# Effect of strain along [0001] under uniaxial stress on the density of MgZn4SeS4 (R3m), with a target value in view

The aim is to find the strain along [0001] under uniaxial stress at which MgZn4SeS4 (R3m) has a density of 3.803 g/cm³, to within 0.005 g/cm³. I use MACE-MPA-0 in MACE. Runs are available at 0, +1.5, +3 and +4.5 % and at no other settings.

Run one, at +3 %: 3.742 g/cm³.

So far the result is too low. Because stretching a crystal usually lowers its density, the next run used 0 %. It gives 3.801 g/cm³. This meets the target within the tolerance, which ends the search after two runs.